My question here is simple: what thickness of a film with (010) faces brings the electron affinity of Ag2Se (Cmcm) to 3.6 eV, give or take 0.1 eV? To find out, I ran PBE calculations in PySCF. The atomic positions and cells had been relaxed with PBEsol before I ran these calculations. The settings available to me were limited to 3.9, 7.8, 11.6 and 15.5 Å.

At 15.5 Å, the result is 4.4 eV. At the edge of the available range, the first setting gives a value above the target. The search is thus restricted to one side. Setting 7.8 Å is tried next and yields 4.0 eV. I moved the right way but fell short, so next came 3.9 Å, which gives 3.7 eV. Since this is within the tolerance, there was no need for another run.